One candidate at a time, PBEsol calculations in Quantum ESPRESSO 7.5 give the ionisation energy of 14 films that contain indium, until one reaches 4.45 eV within 0.05 eV.

The candidates and their band gaps, as found in earlier calculations, are these:

| candidate | crystal structure | film | band gap (eV) |
|---|---|---|---|
| AlInSbAs(11-20) | R3m | 8.7 Å | 0.9 |
| AlGa2InSb4(11-20) | P3m1 | 8.8 Å | 0.9 |
| ScGa2InO6(10-10) | P-3m1 | 11.5 Å | 1.9 |
| AlIn3P4(11-20) | P3m1 | 4.1 Å | 2.0 |
| AlInCdO4(11-20) | R3m | 5.0 Å | 1.0 |
| ScAlInN3(11-20) | P3m1 | 6.2 Å | 0.3 |
| AlGa2InP4(010) | Cm | 7.8 Å | 1.7 |
| Ba3In2O6(101) | I4/mmm | 12.3 Å | 1.1 |
| Al4InAs3P2(11-20) | R3m | 6.0 Å | 0.3 |
| GaIn4As2P3(11-20) | R3m | 8.3 Å | 1.2 |
| GaInSbAs(11-20) | R3m | 4.3 Å | 1.2 |
| AgInTe2(11-20) | P3m1 | 4.6 Å | 1.7 |
| Ga2InBiSb2(11-20) | P3m1 | 8.9 Å | 0.4 |
| AlIn2As3(11-20) | P3m1 | 8.4 Å | 1.1 |

Previous work on films that contain indium shows that their band gaps and ionisation energies mostly increase together, which guides the selection. First comes AlGa2InSb4(11-20), whose ionisation energy is 4.88 eV. Too high. The next candidate should have a smaller band gap, so we take ScAlInN3(11-20) (0.3 eV). Its result is 4.48 eV. With a value this close to the target of 4.45 eV, this crystal is the answer, found after two runs.